This entry records a search over share of Pb replaced by Sn for Pb4TeSe2S (Pmmm). The target is a lattice parameter c of 8.6717 Å, within 0.0100 Å, and each run is a PBEsol calculation in VASP 6.6.1. The available runs cover 0, 25, 50, 75 and 100 % and nothing in between.

At 50 % the result is 8.5659 Å. That is too low, and one run does not tell me which way to go, so I try 25 % next. It gives 8.6154 Å. The last step went the right way but not far enough, so I go further, to 0 %. It gives 8.6714 Å. That is within the tolerance, so I ended the search here after three runs.